Target: a volume per atom of 14.219 Å³ (within 0.040 Å³) for ZrTaSiC (R3m). The pressure is varied and each setting is calculated with PBEsol in SIESTA. Calculations are available only at 0, 3, 6 and 9 GPa.

At 0 GPa, the starting point, the result is 14.757 Å³. So far the value is too high. It is known that pressure lowers the volume per atom. Accordingly 3 GPa is tried next and yields 14.521 Å³. By linear estimate from the last two runs, the target lies near 6.8 GPa. The run at 6 GPa, the closest setting available, gives 14.302 Å³. The change was in the right direction but too small. A run further on, at 9 GPa, gives 14.102 Å³. Between the neighbouring settings 6 GPa and 9 GPa, the result crosses the target of 14.219 Å³, but both values miss the tolerance. Closest is 6 GPa, giving 14.302 Å³. A straight line through the two results meets the target at roughly 7.2 GPa.